The aim of this search is to find the strain along [010] under uniaxial stress at which the mean nearest-neighbour distance of BaTiO3 (Amm2) reaches 2.053 Å, within 0.001 Å. The question is answered with AM05 calculations in ABINIT. Runs can be carried out only at 0, +1, +2 and +3 %, so the answer has to be found among these settings.

The initial run is made at 0 % and gives 2.063 Å. With the first run at an extreme setting and its value too high, all remaining choices lay on one side. Of these, +1 % was taken next. Its result was 2.058 Å.

A straight line through the last two results reaches the target at about +2.0 %. The nearest available setting is +2 %, which gives 2.053 Å. With this result the target of 2.053 Å is met within the tolerance, and the search ends.

The runs discussed so far are summarised in the table below, which keeps the order in which they were performed.

```
strain (%)	mean nearest-neighbour distance (Å)
0	2.063
1	2.058
2	2.053
```